# A crystal with a target minimum optical phonon frequency among crystals of space group P3m1 that contain nitrogen

The target is a minimum optical phonon frequency of 55 cm⁻¹, within 5 cm⁻¹, among 10 crystals of space group P3m1 that contain nitrogen. Each candidate's minimum optical phonon frequency is calculated in turn with LDA in CP2K.

The mean atomic mass of each candidate is already known and is listed below.

```
candidate  mean atomic mass (u)
InAlN2                     42.5
In2AsN                     79.6
GaSbN2                     54.9
InBSbN                     65.3
InBN2                      38.4
In2SbN                     91.4
YGaN2                      46.7
ZnSiN2                     30.4
GaInN2                     53.1
ScAl2N3                    23.5
```

For crystals of space group P3m1 that contain nitrogen, earlier results show a lower minimum optical phonon frequency mostly in those with a higher mean atomic mass. The search follows this.

ScAl2N3 comes first. The calculation gives 121 cm⁻¹. Since the value is too high, the next choice is GaInN2, whose mean atomic mass is higher at 53.1 u. The result is 106 cm⁻¹. That is too high, so the next candidate has a higher mean atomic mass: In2AsN, at 79.6 u. It gives 48 cm⁻¹. The result is below the target, so I took InBSbN, with a lower mean atomic mass of 65.3 u. It gives 68 cm⁻¹. The search is done and did not find the crystal. Judging from the rule and the four runs made, it should have a mean atomic mass between 65.3 u and 79.6 u, and none of the candidates not yet tried lies between those values. Of what was computed, In2AsN came closest at 48 cm⁻¹.